Question: which strain along [001] under uniaxial stress gives TlBr (rock salt) a minimum direct gap of 1.71 eV, to within 0.01 eV? Runs with Elk 10.4.9 at the LDA level settle it. Prior to these runs, each structure was relaxed with PBEsol. The possible settings are -1.2, 0, +1.2 and +2.4 %, and no others.

First result: 1.75 eV, at 0 %. This exceeds the target, but a single run cannot show the direction. At +2.4 %, the second run yields 1.81 eV. A linear estimate from the last two runs puts the target at about −1.6 %, so we run the closest setting, −1.2 %, and get 1.72 eV. This lies close enough to the target of 1.71 eV, and the search is complete after three runs.